The aim here is to find the biaxial strain in the (0001) plane at which the volume per atom of Al2Ni (CdI2 type) reaches 13.537 Å³, within 0.020 Å³. This is done with calculations using MS2 in VASP. It should be kept in mind that runs are possible only at 0, +0.5, +1 and +1.5 %.

The first run, at 0 %, gives 13.441 Å³.

Because stretching a crystal usually gives it more volume, and the value at this point is too low, it makes sense to move to +0.5 %. This run gave 13.549 Å³. This meets the target of 13.537 Å³ within the tolerance, and the search ends.